## Search for the biaxial strain in the (001) plane that gives AlGaIn2Sb4 (Fmm2) a target in-plane stress

For AlGaIn2Sb4 (Fmm2), the biaxial strain in the (001) plane is varied until the in-plane stress equals -0.608 GPa within 0.090 GPa. All runs use MACE-MPA-0+D3(BJ) in MACE 0.3.16. Runs are restricted to the settings -1.5, -0.75, +0.75 and +1.5 %.

The first run is made at -0.75 %. Result: -0.414 GPa.

So far the result is too high. It is known that more stretching needs more tensile stress. The next setting was therefore -1.5 %, which gave -0.840 GPa. The results of -1.5 % and -0.75 %, two neighbouring settings, lie on either side of -0.608 GPa. Neither is within the tolerance, so no setting is found. The nearer result is that of -0.75 %, -0.414 GPa. Interpolating linearly gives an estimate of about -1.09 %.